Suppose we want the band gap of GaAl3N4 (Pm) to be 3.198 eV, give or take 0.010 eV. What strain along [100] under uniaxial stress is needed? Calculations with PBEsol, using VASP, will tell us. Each calculation has to use one of the settings listed here: 0, +1.2, +2.4 and +3.6 %.

Starting at +2.4 %, we obtain 3.284 eV. We are above the target, and we cannot tell from one result which way to go. A run at 0 % gives 3.449 eV. Fitting a straight line to the last two runs puts the target at about +3.7 %. Running at the nearest available setting, +3.6 %, we obtain 3.192 eV. That falls within the tolerance, and the search is complete.